The aim is to find the share of Si replaced by Sn at which the lattice parameter c of SiGe (wurtzite) reaches 7.09 Å within 0.03 Å. Each run uses PBEsol in the unnamed code. Only the settings 0, 33.3, 50, 83.3 and 100 % are available for calculation.

A first calculation at 33.3 % gives 6.64 Å. This is below the target. Since one run gives no direction, a second is made at 50 %. The result is 6.75 Å.

The change was in the right direction but too small. A run further on, at 100 %, gives 7.09 Å. The deviation from 7.09 Å is within the tolerance. In total, the search took three runs.

The runs described above are summarized below in the order in which they were performed.

| share replaced (%) | c (Å) |
|---|---|
| 33.3 | 6.64 |
| 50 | 6.75 |
| 100 | 7.09 |